This study searches 15 crystals that contain calcium for a volume per atom of 21.30 Å³ within 0.50 Å³. Each candidate is evaluated in turn with PBEsol as implemented in VASP.

Known values of the mean atomic mass for all candidates are summarised as follows.

\begin{tabular}{lrr}
\hline
candidate & structure & mean atomic mass (u) \\
\hline
Ca3Zn4P4 & Immm & 46 \\
Ca2Zn5Ni5 & P-3m1 & 58 \\
CaLi2GeO4 & I-42m & 24 \\
Ca3Ag3BiP2 & P-6 & 79 \\
CaCl2 & Pnma & 37 \\
CaMgO2 & Pmmn & 24 \\
CaNd2FeO6 & R-3 & 48 \\
Ca2ZrGeO6 & Amm2 & 34 \\
CaSn3 & Cu3Au type & 99 \\
CaMgGe4O10 & P1 & 32 \\
CaSc2HfO6 & P4/mmm & 40 \\
CaZrPt6B & P4mm & 146 \\
Ca2YRuO6 & C2/m & 37 \\
Ca3Ag2AuSb2P & Pm & 90 \\
Cs2CaV4O12 & P4/mmm & 37 \\
\hline
\end{tabular}

In the case of crystals that contain calcium, earlier work shows that a higher mean atomic mass is largely associated with a larger volume per atom, and the search is steered accordingly.

We begin with Ca3Zn4P4, for which the volume per atom is 18.19 Å³. Since the result lies below the target, the next candidate should have a higher mean atomic mass. The choice is Ca2Zn5Ni5 (58 u), giving 14.69 Å³. The calculation for Ca2Zn5Ni5 runs against the rule of thumb, moving away from the target, so the mean atomic mass cannot be the only guide. We continue with the remaining candidates. With the value too low, a higher mean atomic mass is sought, and Ca3Ag2AuSb2P (90 u) is selected. It returns 22.08 Å³. A linear estimate based on the two latest results gives a mean atomic mass of about 87 u. The closest remaining crystal, Ca3Ag3BiP2 (79 u), yields 21.19 Å³. Agreement with 21.30 Å³ is achieved within the tolerance, identifying this crystal as the one sought.